**Locating a target mean nearest-neighbour distance for Ru2SnPbO6 (P4/mmm) by scanning the pressure**

This work finds, by PBEsol calculations with the unnamed plane-wave code, the pressure for which the mean nearest-neighbour distance of Ru2SnPbO6 (P4/mmm) equals 2.110 Å to within 0.002 Å. Runs are available at 0, 2.5, 5, 7.5 and 10 GPa and at no intermediate values.

Initially, at 0 GPa, the value is 2.118 Å. The value so far is too high. Since pressure usually brings the atoms closer together, the next run uses 2.5 GPa and gives 2.110 Å. Since this matches the target of 2.110 Å within the tolerance, no further runs are needed.